**Screening crystals of space group P2/m that contain platinum for a given net spin moment per atom**

The question is which of 13 crystals of space group P2/m that contain platinum reaches a net spin moment per atom of 1.027 μB, with a tolerance of 0.060 μB. PBEsol calculations in VASP 6.6.1 test one candidate at a time.

The table lists the density of states near the Fermi level for each candidate, taken from earlier calculations.

<table>
<tr><th>candidate</th><th>DOS within 0.2 eV of the Fermi level (states/eV per atom)</th></tr>
<tr><td>CoCuPt2</td><td>1.20</td></tr>
<tr><td>Fe3CoNiPt3</td><td>0.76</td></tr>
<tr><td>MnFePd3Pt3</td><td>0.79</td></tr>
<tr><td>Fe4Ni5Pt</td><td>0.78</td></tr>
<tr><td>VPtTe4</td><td>0.60</td></tr>
<tr><td>Ni2PdPt</td><td>1.55</td></tr>
<tr><td>Fe2NiPt</td><td>0.86</td></tr>
<tr><td>MnFe3NiPt3</td><td>0.76</td></tr>
<tr><td>Co3Ni4Pt</td><td>1.06</td></tr>
<tr><td>MnFe4Pt5</td><td>0.77</td></tr>
<tr><td>FeCo2Pt</td><td>0.92</td></tr>
<tr><td>CoNiPdPt</td><td>1.33</td></tr>
<tr><td>NiPt7</td><td>1.70</td></tr>
</table>

Earlier results for crystals of space group P2/m that contain platinum show that those with a higher density of states near the Fermi level mostly have a smaller net spin moment per atom, and this guides the choice.

Calculated first, CoCuPt2 gives a net spin moment per atom of 0.556 μB.

The result is too low. Next is FeCo2Pt, whose density of states near the Fermi level is lower at 0.92 states/eV per atom, and it gives 1.595 μB.

The last two results, joined by a straight line, suggest a density of states near the Fermi level of about 1.07 states/eV per atom. Among the remaining crystals, Co3Ni4Pt at 1.06 states/eV per atom is closest. It gives 0.999 μB.

This crystal is the one that was looked for, so the search ends here.